Finding a crystal with a chosen mean nearest-neighbour distance among crystals of space group Cm

Which of 13 crystals of space group Cm has a mean nearest-neighbour distance of 2.090 Å, within 0.040 Å? We calculate the mean nearest-neighbour distance with PBEsol in VASP 6.6.1, one candidate at a time. We already know the mean atomic mass of all candidates, as the following table shows.

```
candidate      mean atomic mass (u)
AlGa3In2As6                   76.28
Zn5Te4Se                      91.63
Mg6Te4SeS                     63.94
Zn3Cd3Te2Se3S                 88.13
AlIn2Sb2P5                    65.50
SiGe8Sn                       72.78
ZrHfN2O                       62.75
Sn2SeS                        87.11
CaMg2CdTe4                    88.94
ScAl4InN6                     29.31
Ge2BiSbTe5                   123.78
TaNbAl4Ni2                    62.40
Mn2WSiO7                      39.44
```

When choosing among crystals of space group Cm, it helps that a higher mean atomic mass has mostly gone with a larger mean nearest-neighbour distance in earlier results for such crystals. We let this guide the search.

1. We begin with AlIn2Sb2P5, which gives 2.496 Å.
2. Too high. The next candidate should have a lower mean atomic mass, so we pick Mn2WSiO7, with 39.44 u, and get 1.776 Å.
3. That is too low, so next we take a crystal with a higher mean atomic mass: ZrHfN2O, whose mean atomic mass is 62.75 u. It gives 2.106 Å.

That makes this crystal the one we wanted, and the search is done.